Calculations with PBE in VASP 6.6.1 determine the thickness of a film with (110) faces that brings the minimum direct gap of InSb (zinc blende) to 0.26 eV within 0.05 eV. Of all settings, only 4.7, 9.4, 14.1 and 18.8 Å can be used for runs.

Run 1 at 4.7 Å: 1.32 eV. 9.4 Å is tried next, as the first run, made at the outermost setting, came out too high and left settings on one side only. Result: 0.70 eV. Moving further the same way, to 18.8 Å, gives 0.25 eV. The search is complete after three runs, as this result lies within tolerance.